A scan over the biaxial strain in the (100) plane to reach a wanted volume per atom for TaW3O8 (Pmmm)

Our aim is a volume per atom of 11.292 Å³ for TaW3O8 (Pmmm), within 0.010 Å³. The setting to vary is the biaxial strain in the (100) plane, and each run is a PBE calculation in VASP. Runs can be done at -2.25, -1.5, -0.75 and 0 %, but not at any setting in between or beyond.

The first run, at 0 %, gives 11.496 Å³.

The current result is too high. Given that stretching a crystal usually gives it more volume, the setting -0.75 % is the sensible next step, and it yields 11.393 Å³.

A straight line through the last two runs reaches the target at about -1.49 %. The nearest available setting is -1.5 %, which gives 11.298 Å³.

That falls close enough to 11.292 Å³, and the search is done.

The table below lists every run described above, in the order in which they were made.

| strain (%) | volume per atom (Å³) |
|---|---|
| 0 | 11.496 |
| -0.75 | 11.393 |
| -1.5 | 11.298 |